**Biaxial strain in the (0001) plane required for a target mean nearest-neighbour distance in Ni3Pb2S2 (R-3m)**

Calculations with SCAN, carried out in VASP, were used to determine the biaxial strain in the (0001) plane at which the mean nearest-neighbour distance of Ni3Pb2S2 (R-3m) equals 2.349 Å within 0.001 Å. Calculations are available only at the following settings: -1.5, 0, +1.5 and +3 %.

The search begins at 0 %, where the result is 2.341 Å.

As stretching a crystal usually moves its atoms apart, and the value obtained so far was too low, the search continued with +1.5 %. The result was 2.344 Å.

On a straight line through the last two results, the target lies at approximately +4.0 %. At +3 %, the closest available setting, the value is 2.348 Å.

This value lies within the tolerance of the target, and the search stops after three runs.